The task in this entry is to find, among 12 oxygen vacancies, one whose defect formation energy is 6.126 eV within 0.200 eV. Each candidate is calculated separately with SevenNet-l3i5 in SevenNet. The maximum shift of a host atom of each candidate is known from earlier calculations and is listed below.

| candidate | crystal structure | defect | max. shift of a host atom (Å) |
|---|---|---|---|
| Ta2O5 | Pbam | O vacancy (site 1 of 3), cell of 27 atoms | 0.29 |
| LiCuO | C2/m | O vacancy (next to 3 Cu and 1 Li), cell of 23 atoms | 0.63 |
| Mg5ZnO6 | Amm2 | O vacancy (site 5 of 6), cell of 47 atoms | 0.35 |
| LaYO3 | P3m1 | O vacancy (12-fold site), cell of 29 atoms | 0.16 |
| Ba2ZrSnO6 | P4/mmm | O vacancy (next to 2 Sn), cell of 29 atoms | 0.43 |
| SnSiO4 | P-42_1m | O vacancy (3-fold site), cell of 23 atoms | 0.59 |
| Al3GaO6 | Cm | O vacancy (site 1 of 6), cell of 29 atoms | 0.49 |
| BiSbAs2O10 | P-1 | O vacancy (site 3 of 5), cell of 27 atoms | 0.34 |
| La2Lu2Y2O9 | P3m1 | O vacancy (next to 3 La, 3 Lu and 6 O), cell of 44 atoms | 0.18 |
| Sn3PbO8 | Cmmm | O vacancy (site 1 of 3), cell of 23 atoms | 0.48 |
| ZrO2 | Pca2_1 | O vacancy (4-fold site), cell of 23 atoms | 0.10 |
| Mg2Al3InO8 | Cm | O vacancy (site 6 of 8), cell of 55 atoms | 0.69 |

The choice is guided by a trend seen earlier for oxygen vacancies. Where the maximum shift of a host atom is larger, the defect formation energy is mostly lower.

For the O vacancy in LaYO3, the first candidate, the result is 6.548 eV. Too high. I therefore pick the O vacancy in La2Lu2Y2O9, whose maximum shift of a host atom is larger at 0.18 Å, and obtain 6.558 eV. The result for the O vacancy in La2Lu2Y2O9 moved away from the target, against the rule of thumb, so maximum shift of a host atom is not all that counts. I continue the search. To bring the value down I take the O vacancy in Ta2O5, whose maximum shift of a host atom of 0.29 Å is larger. It yields 6.048 eV. This crystal fits 6.126 eV, and it ends the search after three runs.